We want to find the share of Se replaced by Te that brings the band gap of In2SeS (R3m) to 0.747 eV, with a tolerance of 0.030 eV, using r2SCAN+D4 calculations in the unnamed code. We are restricted to the settings 0, 33.3, 66.7 and 100 %, and no other runs can be performed.

We begin at 33.3 % and obtain 0.961 eV. This is too high, and a single run does not tell us which way to go, so we make a second run at 0 %. It gives 1.018 eV. That step made things worse, so the next setting, 66.7 %, lies on the other side. It gives 0.838 eV. The last step went the right way but not far enough, so we continue further to 100 %. This gives 0.680 eV. Both neighbouring settings, 66.7 % and 100 %, miss the target of 0.747 eV, one from each side, and neither comes within the tolerance. We therefore take the closer, 100 %, with 0.680 eV. A linear estimate between the two results suggests that the target would be met at about 86 %, a setting not among those available.